**Strain along [100] under uniaxial stress as a means of adjusting the minimum direct gap of GaAl3N4 (Pm)**

Calculations with HSE06@PBE in GPAW were used to find the strain along [100] under uniaxial stress at which GaAl3N4 (Pm) has a minimum direct gap of 4.870 eV, within 0.010 eV. All structures were first relaxed with PBEsol, a method other than the one used here. Runs can be performed at 0, +1.2, +2.4 and +3.6 %, and at no other setting.

The initial run at +1.2 % resulted in 4.784 eV. The value was too low, but one run cannot show the direction. We therefore ran a second calculation at +3.6 % and obtained 4.587 eV. Drawing a straight line through the last two results gives about +0.2 % for the target. The closest setting available, 0 %, gave 4.872 eV. This lies within the tolerance of the target value. No further runs are needed.

The table below lists all runs described above in the order in which they were performed.

<table>
<tr><th>strain (%)</th><th>minimum direct gap (eV)</th></tr>
<tr><td>1.2</td><td>4.784</td></tr>
<tr><td>3.6</td><td>4.587</td></tr>
<tr><td>0</td><td>4.872</td></tr>
</table>